The aim is to find the biaxial strain in the (0001) plane that gives MgZnTe2 (P3m1) a mean nearest-neighbour distance of 2.700 Å, to within 0.002 Å. Runs with PBEsol in VASP settle the question. Runs are available only at the following settings: -2.4, -1.2, 0, +1.2 and +2.4 %.

The search starts at −2.4 %, which gives 2.659 Å. So far the result is too low. It is known that stretching a crystal usually moves its atoms apart, which points the search toward −1.2 %. That run gives 2.669 Å.

A linear estimate based on the last two runs suggests +2.5 %. Since +2.4 % is the nearest setting available, that is where the next run goes. It gives 2.699 Å. The result lies within the tolerance, and the search is finished.

All runs from this section are collected below, in the order in which they were made.

| strain (%) | mean nearest-neighbour distance (Å) |
|---|---|
| −2.4 | 2.659 |
| −1.2 | 2.669 |
| 2.4 | 2.699 |